The mean nearest-neighbour distance of Ru4Si3Ge (R3) as a function of strain along [0001] under uniaxial stress

To pin down the strain along [0001] under uniaxial stress at which Ru4Si3Ge (R3) had a mean nearest-neighbour distance of 2.4233 Å, within 0.0006 Å, a series of MACE-MPA-0 runs was made in MACE 0.3.16. Only a fixed set of settings was available for the simulations: -1.5, -0.75, 0, +0.75 and +1.5 %.

The first run, at 0 %, gave 2.4188 Å.
The first value was too low. Without knowing which way to move, we ran a second calculation at -0.75 %, which gave 2.4212 Å.
The last two runs, joined by a straight line, pointed to roughly -1.41 %. At -1.5 %, the closest setting on offer, the result was 2.4232 Å.
The value was within the tolerance of the target, which ended the search after three runs.